To locate the share of Si replaced by Ge that brings the density of Si3SnO8 (Pmmm) to 5.086 g/cm³ (tolerance 0.060 g/cm³), we carried out a series of PBEsol calculations with VASP. Calculations are available only at the following settings: 0, 33.3, 66.7 and 100 %.

An initial calculation at 66.7 % yields 5.941 g/cm³.

This lies above the target. A second run at 0 %, needed to determine the direction of change, yields 5.099 g/cm³. This lies within the tolerance of the target value, and the search therefore stops here.